**A search over thickness of a film with (110) faces for the wanted band gap of CdTe (zinc blende)**

Which thickness of a film with (110) faces brings the band gap of CdTe (zinc blende) to 2.111 eV? We accept anything within 0.040 eV. To find out, we run GLLB-SC in GPAW. All structures had already been relaxed with PBEsol. The values here were calculated on those structures. There are runs at 6.9, 11.5, 16.1 and 20.6 Å. Those are the only settings we can use.

First try: 20.6 Å. That gives 1.948 eV. At the extreme setting used first, the computed value is too low. The remaining settings lie on a single side, and 11.5 Å is taken next. It gives 2.342 eV. Now the target is caught between 11.5 Å and 20.6 Å. We run at 16.1 Å. The result is 2.101 eV. That is close enough to the target. The search took three runs.